**How the biaxial strain in the (11-20) plane controls the volume per atom of ZrHf5N6 (P-6m2)**

In this exercise we ask at which biaxial strain in the (11-20) plane the volume per atom of ZrHf5N6 (P-6m2) reaches 11.557 Å³, within 0.030 Å³. We answer the question with MACE-MPA-0 calculations in MACE. For this task, the runs have been set up at -3.6, -2.4, -1.2 and 0 % and at no other settings.

We begin with a run at 0 %, which gives 11.766 Å³. Since the value is too high and stretching a crystal usually gives it more volume, there is no need to test settings on the other side. The next run, at -1.2 %, produces 11.576 Å³. This meets the target of 11.557 Å³ within the tolerance, and the search is complete.